**The biaxial strain in the (0001) plane that gives W4SeS7 (P3m1) a chosen density**

This entry records a search for the biaxial strain in the (0001) plane at which W4SeS7 (P3m1) attains a density of 7.62 g/cm³ to within 0.01 g/cm³, using r2SCAN+rVV10 in the unnamed plane-wave code. Calculations for this entry are available only at 0, +0.8, +1.6 and +2.4 %.

Starting at 0 %, the calculation gives 7.81 g/cm³.

So far the result is too high. It is known that stretching a crystal usually lowers its density, so +1.6 % is the natural next step, and it gives 7.61 g/cm³.

This meets the target of 7.62 g/cm³ within the tolerance, and the search is complete.